### Matching a target mean nearest-neighbour distance within a set of crystals that contain lithium

The 8 candidates are crystals that contain lithium, and the aim is a mean nearest-neighbour distance of 3.08 Å within 0.04 Å. Calculations use RPBE+D3 in GPAW, one candidate per run. The mean atomic mass of each candidate is already known and is listed below.

| candidate | mean atomic mass (u) |
|---|---|
| NaLiCl2O8 (Amm2) | 19.1 |
| LiBiO3 (R-3c) | 52.8 |
| Li2LaGa (Heusler) | 55.6 |
| LiBiSe3 (R-3c) | 90.6 |
| Li3N (P6_3/mmc) | 8.7 |
| Li2LaCd (Heusler) | 66.3 |
| Li3Bi (P6_3/mmc) | 57.4 |
| Li3As (P6_3/mmc) | 23.9 |

Earlier results for crystals that contain lithium show that those with a higher mean atomic mass mostly have a larger mean nearest-neighbour distance. This was used to guide the choice. A first calculation, for NaLiCl2O8, gives 1.61 Å. To bring the result up, Li2LaCd is calculated next, with a higher mean atomic mass of 66.3 u. It gives 3.16 Å. A straight line through the last two results puts the target at a mean atomic mass of about 63.9 u. Of those left, Li3Bi comes nearest (57.4 u) and gives 2.74 Å. Result of the search: no match. The mean atomic mass of the wanted crystal is bounded by the results so far and by the search rule to the range from 57.4 u to 66.3 u. The untried candidates include no crystal in this range. The closest value, 3.16 Å, was obtained for Li2LaCd.